## Locating the share of Sb replaced by As that yields a desired lattice parameter a for InSb (zinc blende)

The aim is a lattice parameter a of 6.405 Å (tolerance 0.020 Å) for InSb (zinc blende), to be reached by varying the share of Sb replaced by As. Calculations use PET-OMat-S in UPET. Calculations are available only at 0, 25, 50, 75 and 100 %.

A first calculation at 75 % returns 6.306 Å. The value is too low. To learn which way to move, a second run at 25 % is made, giving 6.527 Å. A straight line through the last two runs reaches the target at about 53 %. The nearest available setting, 50 %, gives 6.418 Å. The search is complete after three runs, since this value matches the target within the tolerance.